## Tuning the minimum direct gap of Zn3Cd2SeS4 (R3m) by adjusting the biaxial strain in the (0001) plane

At what biaxial strain in the (0001) plane does the minimum direct gap of Zn3Cd2SeS4 (R3m) reach 0.456 eV, to within 0.010 eV? Calculations with PBE in CP2K answer the question. Only certain settings are open to the calculations here, namely -3.6, -2.4, -1.2 and 0 %.

We begin at -2.4 %, which yields 0.532 eV. So far the value is too high, and with a single run there is no telling which direction helps. At -1.2 %, the second run gives 0.630 eV. A straight line through the last two runs reaches the target at about -3.3 %. The nearest available setting is -3.6 %, which gives 0.452 eV. This falls within the tolerance of the target, and the search ends after three runs.